**Transverse speed of sound as a selection criterion for crystals that contain arsenic**

This section describes a search among 10 crystals that contain arsenic for one whose transverse speed of sound equals 3.5 km/s, within 0.1 km/s. Each candidate is calculated individually with PBE in VASP 6.6.1.

Each candidate is listed below together with its mean atomic mass, which is already known.

\begin{tabular}{lrr}
\hline
candidate & structure & mean atomic mass (u) \\
\hline
Ga3As2P & I-4m2 & 65 \\
Al2BAs3 & P3m1 & 48 \\
Si3As4 & P-43m & 55 \\
AlSnAsSe & P4/mmm & 75 \\
HfAs & rock salt & 127 \\
Al2Ga2SbAs2P & P2 & 62 \\
NbPbAsO6 & P312 & 52 \\
GaIn2SbAs2 & P-3m1 & 95 \\
Al4AsP3 & P-43m & 34 \\
Li2ZnCdAs2 & P-4m2 & 57 \\
\hline
\end{tabular}

The selection of candidates is guided by earlier results for crystals that contain arsenic, in which a higher mean atomic mass mostly goes with a lower transverse speed of sound. The search begins with AlSnAsSe. Its transverse speed of sound is calculated to be 2.6 km/s. Being below the target, this result points to a crystal with a lower mean atomic mass. Al4AsP3, whose mean atomic mass is 34 u, gives 4.1 km/s. The target has been exceeded, which calls for a higher mean atomic mass. The next candidate is Li2ZnCdAs2, with 57 u, and the result is 2.6 km/s. From the last two results, a linear estimate indicates a mean atomic mass of approximately 43 u. The next candidate is therefore Al2BAs3 (48 u), with the result 3.5 km/s. The value agrees with the target of 3.5 km/s within the tolerance, so this crystal is the one being looked for.